This search uses PBE+D3 in CP2K to find out at which biaxial strain in the (001) plane the mean nearest-neighbour distance of SnO (P4/nmm) comes to 2.261 Å, within 0.002 Å. Runs can be done only at -3.6, -2.4, -1.2 and 0 %, and at no other settings.

The first run, at 0 %, gives 2.268 Å. The value so far is too high. Since stretching a crystal usually moves its atoms apart, the next run uses −2.4 %, which gives 2.244 Å. The last two runs, joined by a straight line, suggest about −0.7 %. At −1.2 %, the nearest setting on offer, the result is 2.256 Å. None of the available settings works. Results for −1.2 % and 0 % lie on either side of 2.261 Å, and there is no setting in between. Of the two, −1.2 % is closer at 2.256 Å, and a straight-line estimate reaches 2.261 Å at about −0.7 %.

All of the runs above appear in the following table, in order of execution.

```
strain (%)  mean nearest-neighbour distance (Å)
0                                         2.268
−2.4                                      2.244
−1.2                                      2.256
```